The aim is to locate the strain along [100] under uniaxial stress for which the volume per atom of La2Mn2Se2O3 (I4/mmm) comes to 17.96 Å³ within 0.01 Å³, using r2SCAN in VASP. Runs are only possible at -3, -2, -1 and 0 %, so the answer has to come from one of those settings.

Starting at -3 %, the calculation yields 17.79 Å³. The value so far is too low, and since stretching a crystal usually gives it more volume, the next setting to try is -2 %, which gives 17.85 Å³. A linear estimate from the last two results points to roughly -0.2 %. Running at 0 %, the nearest setting to that, gives 17.96 Å³. That falls within the tolerance, so no further runs are needed.